The task is to find the pressure at which the lattice parameter c of ZnS (P6_3mc) reaches 18.6134 Å, within 0.0100 Å. This is answered by calculations with Stillinger-Weber in LAMMPS 22 Jul 2025. Only the settings 0, 1.5, 3 and 4.5 GPa are available for the runs.

A first run is made at 0 GPa. It gives 18.7318 Å. It is known that pressure usually shortens the lattice parameters. As the value so far is too high, the next setting lies on the side this indicates, and the run at 3 GPa gives 18.5368 Å.

The straight line through the two most recent results meets the target at roughly 1.8 GPa. At 1.5 GPa, the nearest setting available, the result is 18.6198 Å. This result is acceptable within the tolerance, which ends the search.